# Searching crystals of four elements for a target formation energy

Search among 12 crystals of four elements for a formation energy of -0.90 eV/atom within 0.08 eV/atom, calculating one candidate at a time with AM05 in SIESTA.

Each candidate already has a calculated volume per atom, listed below.

```
candidate           volume per atom (Å³)
Mg3Zn4Se5S2 (R3m)                 23.682
LuSc2AlN4 (I-4m2)                 11.125
ZnCdSn2O4 (P4/mmm)                13.975
Ge4Te2SeS (C2/m)                  23.435
Nb3VWC5 (R3m)                     10.447
Ga4SbAsP2 (Cm)                    23.202
SrCaSn2O6 (P4/mmm)                13.515
Sr2ZrNbO6 (P4/mmm)                13.625
ZrSiGe2O8 (Pmmm)                  10.175
Ga4SbAsP2 (Pm)                    23.180
RbLi2CuO2 (I4mm)                  13.945
LiAl2AgTe4 (I-4)                  30.425
```

The choice is guided by earlier results for crystals of four elements: where the volume per atom is larger, the formation energy is mostly higher.

LiAl2AgTe4 first: -0.46 eV/atom. This is too high, so a crystal with a smaller volume per atom is taken next: Mg3Zn4Se5S2, whose volume per atom is 23.682 Å³. It gives -0.87 eV/atom. -0.87 eV/atom for Mg3Zn4Se5S2 meets the target of -0.90 eV/atom, after two runs.